Target: a band gap of 5.46 eV for Cs2Mg2I3Br3 (Pm), give or take 0.03 eV. The setting to find is the share of Br replaced by Cl. Calculations are done with PBE0@PBE in GPAW. Before these calculations, the structures had been relaxed with PBEsol. The available settings are 0, 33.3, 66.7 and 100 %. There are no runs at any other setting.

The first run is at 100 % and gives 5.58 eV. Too high at an extreme setting means the search can only move one way. The next run uses 66.7 % and returns 5.56 eV.

That moved toward the target without reaching it. The next run, further on at 33.3 %, gives 5.39 eV. 33.3 % and 66.7 % are neighbouring settings, and the target of 5.46 eV lies between their results. Neither result is within the tolerance, so no setting qualifies. The closest is 33.3 %, at 5.39 eV. A straight line between the two results reaches 5.46 eV at about 47 %.

Written out in one place, the runs above in the order they were made:

```
share replaced (%)	band gap (eV)
100	5.58
66.7	5.56
33.3	5.39
```